At which biaxial strain in the (0001) plane does the density of Zr5Al2C3 (R-3m) reach 5.51 g/cm³, within 0.01 g/cm³? Calculations with PET-MAD-S 1.6 in UPET answer this. The choice of setting is limited to -1, -0.5, 0, +0.5 and +1 %.

First run: 0 %. Result: 5.47 g/cm³. The value so far is too low. We know that stretching a crystal usually lowers its density. So the next setting is -1 %. It gives 5.55 g/cm³.

The last two runs give a straight line. It reaches the target at about -0.50 %. We run at -0.5 %, the nearest setting, and get 5.51 g/cm³. This is within the tolerance. The search ends.